The task is to find the share of Si replaced by Ge for which the transverse speed of sound of NiSi2 (fluorite) equals 2.27 km/s, allowing 0.06 km/s. Runs are done with PET-OMAD-S in UPET. We are restricted to 0, 37.5, 50, 75 and 100 %. Any other setting cannot be run.

Starting at 50 % gives 2.50 km/s.

The value is too high, but a single run gives no direction. Tried 0 % next and got 3.19 km/s.

From a linear estimate the target lies at about 67 %. The run at 75 %, as near as is available, gives 2.25 km/s.

This is close enough to 2.27 km/s, so the search ends here, after three runs.